### Finding the share of Ga replaced by Al that gives Ga4Bi2SbP (I-42m) a target lattice parameter a

At which share of Ga replaced by Al does the lattice parameter a of Ga4Bi2SbP (I-42m) reach 6.0701 Å, within 0.0010 Å? We answer this with PET-MAD-S 1.6 calculations in UPET 0.3.1. The available settings are 0, 25, 50, 75 and 100 %, and no others can be used for a run.

The starting run at 75 % comes out at 6.0741 Å. We are above the target and need a second point to find the direction. At 100 % the result is 6.0770 Å. A linear estimate from the last two runs puts the target near 41 %. We run at 50 %, the closest available setting, and get 6.0700 Å. This matches the target of 6.0701 Å within the tolerance, so the search stops after three runs.